Task: among 13 crystals of space group Imm2, locate one whose density of states near the Fermi level lies within 0.02 states/eV per atom of 0.35 states/eV per atom. Each candidate gets its own r2SCAN calculation in VASP.

The volumes per atom of the candidates come from earlier calculations and are listed below.

```
candidate	volume per atom (Å³)
Hf2AlC	15.5
Si4SnC	18.5
Au2GeTe3	30.4
Ti2SeS	16.0
NiPdIrSi6	14.6
CoIrRuSi6	14.0
Ti2Mo2CN3	10.0
TaMoC2	11.0
HfTiCrN3	10.2
GePb5C4	21.0
Si4Ge4SnC	20.1
Ti3MoN2	12.5
Hf2TaC	16.6
```

Within crystals of space group Imm2, earlier results show that a larger volume per atom mostly means a lower density of states near the Fermi level. The search relies on this rule for these crystals only. First candidate: HfTiCrN3. Its density of states near the Fermi level comes out at 0.30 states/eV per atom. We need a higher value and turn to Ti2Mo2CN3, with a smaller volume per atom of 10.0 Å³. It returns 0.35 states/eV per atom. This is the crystal we want, and the search ends.